Calculations with PBE in GPAW 26.7.0 were run for MoTe2 (single layer) to find the biaxial strain in its plane giving an electron affinity of 4.11 eV, within 0.02 eV. Runs could be carried out only at 0, +1.2, +2.4 and +3.6 %.

Starting at 0 %, the calculation returned 3.81 eV. The opening run sat at one end of the range of settings, and its result was too low. That left settings on one side only, and the run at +1.2 % that followed gave 3.96 eV.

From the last two runs, a linear estimate placed the target near +2.4 %. We used the closest available setting, +2.4 %, and obtained 4.10 eV. This was close enough to the target, and we stopped the search at that point.